**Log: in-plane stress of Pt2Si3 (P6_3/mmc) as a function of biaxial strain in the (0001) plane**

Goal: an in-plane stress of 2.009 GPa for Pt2Si3 (P6_3/mmc), within 0.400 GPa, by tuning the biaxial strain in the (0001) plane. Calculations: MACE-MPA-0 in MACE. For this, I am restricted to runs at -1.6, -0.8, +0.8 and +1.6 %.

At -1.6 % the result is -4.434 GPa. So far the result is too low. I know that more stretching needs more tensile stress, so the next setting to try was +0.8 %. It gave 2.141 GPa. Good enough: the result is within tolerance, and I made two runs in total. I estimate by interpolation that exactly 2.009 GPa lies at about +0.752 %.